### Finding the right thickness of a film with (0001) faces for a chosen mean nearest-neighbour distance in Al2O3 (R-3c)

The question here is which thickness of a film with (0001) faces brings the mean nearest-neighbour distance of Al2O3 (R-3c) to 1.7509 Å, within 0.0010 Å. We answer it with rigid-ion Morse calculations in LAMMPS. The possible settings are 6.5, 8.7, 10.8 and 13 Å. Runs at other values are not an option.

A first calculation at 13 Å yields 1.7710 Å.

The opening run sat at one end of the range of settings, and its value was too high. With only one direction left to explore, we move to 8.7 Å, which produces 1.7507 Å.

This is close enough to the target of 1.7509 Å, and the search stops.